Films that contain platinum screened for a target density of states near the Fermi level

The task is to find a crystal among 9 films that contain platinum whose density of states near the Fermi level is 0.733 states/eV per atom. A deviation of 0.030 states/eV per atom is allowed. We calculate one candidate after another with PBEsol in VASP.

For each candidate, the mean nearest-neighbour distance is already known from previous calculations. The table collects them.

| candidate | crystal structure | film | mean nearest-neighbour distance (Å) |
|---|---|---|---|
| Pt2SiGe(100) | Pmn2_1 | 5.5 Å | 2.406 |
| PdPtSi2(010) | P2_1/m | 5.3 Å | 2.382 |
| Fe3Ni2Pt(100) | Cmmm | 7.2 Å | 2.446 |
| NbPt2(010) | Immm | 4.0 Å | 2.658 |
| Al3CoPtIr(110) | P4mm | 8.1 Å | 2.503 |
| NiPt(11-20) | WC type | 5.4 Å | 2.461 |
| VPt2(001) | Immm | 16.8 Å | 2.667 |
| CoNi2PtSi4(100) | P2_1/m | 7.7 Å | 2.280 |
| Zr3TaZnPt(100) | – | 11 Å, Ta at the surface | 2.732 |

For films that contain platinum, earlier results link two properties. A larger mean nearest-neighbour distance mostly comes with a higher density of states near the Fermi level. We pick candidates with this in mind. Pt2SiGe(100) is calculated first. Its density of states near the Fermi level is 0.440 states/eV per atom. The last result is too low. We therefore try Al3CoPtIr(110), whose mean nearest-neighbour distance of 2.503 Å is larger. This gives 0.619 states/eV per atom. We are below the target. Next is NbPt2(010), with a larger mean nearest-neighbour distance of 2.658 Å. Its result is 0.741 states/eV per atom. The value agrees with 0.733 states/eV per atom within the tolerance. So this crystal is the one we wanted.